A screen of crystals that contain oxygen by elastic constant C33

Which of 11 crystals that contain oxygen has an elastic constant C33 of 107.58 GPa, within 9.00 GPa? The elastic constant C33 was calculated for one candidate at a time with SevenNet-0 in SevenNet 0.13.0.

Values of the volume per atom from earlier calculations are available for all candidates and are shown in the table.

```
candidate   structure  volume per atom (Å³)
LiZr2BiO6          R3                  13.7
Mg2GeSnO6          R3                  10.9
Ba2LiScO4      P4/mmm                  17.7
LuAl2BiO6      P4/mmm                  10.4
Mg2GaIn3O8       R-3m                  12.7
CdO          wurtzite                  17.0
KSrTi2O6       P4/mmm                  12.3
ScAlInBiO6         R3                  13.6
La2YAlO6          R-3                  13.4
NaLaTi2O6      P4/mmm                  12.0
SrHf2PbO6      P4/mmm                  14.3
```

Among crystals that contain oxygen, a larger volume per atom has in earlier results mostly gone together with a lower elastic constant C33, and the search makes use of this.

1. Starting with SrHf2PbO6, the result is 322.76 GPa.
2. To lower the result, a candidate with a larger volume per atom is needed. Ba2LiScO4, at 17.7 Å³, gives 107.46 GPa.

Ba2LiScO4 meets the target with 107.46 GPa.